We calculate the formation energy of 14 crystals of space group I4mm one after the other with PBEsol in VASP, until a value lies within 0.10 eV/atom of −3.34 eV/atom.

The mean atomic mass of each candidate is known in advance:

| candidate | mean atomic mass (u) |
|---|---|
| SnPb2TeSe2 | 136 |
| Ba3HfGeO7 | 65 |
| ZnSnPb3S5 | 97 |
| AlIn3Co2Ni2 | 76 |
| InCu2AuSn2 | 113 |
| Ca3CrReSe7 | 76 |
| Cu2AuPdSn2 | 111 |
| ZrMoO5 | 38 |
| Hf2VCN2 | 75 |
| Sr3ZrHfO7 | 54 |
| HfTa2Nb2N5 | 80 |
| BaTiTeO2 | 69 |
| SrYGaO4 | 44 |
| TiAlCu | 46 |

Within crystals of space group I4mm, earlier results link a higher mean atomic mass to a higher formation energy in most cases. Candidates are chosen with this in mind.

We start with Ba3HfGeO7: −2.90 eV/atom. To bring the value down, Sr3ZrHfO7 is chosen for its lower mean atomic mass of 54 u. It yields −3.33 eV/atom. This crystal fits the requirement within the tolerance, which completes the search after two runs.